At what biaxial strain in the (001) plane does AlP (zinc blende) reach a minimum direct gap of 3.808 eV, to within 0.020 eV? I run HSE06@PBE calculations in GPAW 26.7.0 to answer that. These values use structures that I first relax with PBEsol. The available runs cover -1.2, 0, +1.2 and +2.4 %, with nothing in between.

The first result, at 0 %, is 4.165 eV.

That is too high, and one run does not tell me which way to go, so I make a second run at +1.2 %. It gives 3.978 eV.

Drawing a straight line through the last two results, I expect the target near +2.3 %. I run the nearest available setting, +2.4 %, and get 3.795 eV.

That is within the tolerance, and the search stops here.